A wanted density for SnS (rock salt) by adjusting the pressure

Calculations with PBEsol in SIESTA 5.4.2 are used to find the pressure at which the density of SnS (rock salt) equals 5.52 g/cm³ within 0.02 g/cm³. Runs are restricted to 0, 1.5, 3 and 4.5 GPa, and the search is confined to these settings.

Starting at 0 GPa, the result is 5.18 g/cm³. It is known that pressure raises the density. Because the current value is too low, the next run used 1.5 GPa and obtained 5.30 g/cm³. The last two runs, joined by a straight line, point to about 4.2 GPa. At 4.5 GPa, the nearest available setting, the result is 5.52 g/cm³. This is within the tolerance. The search is complete after three runs.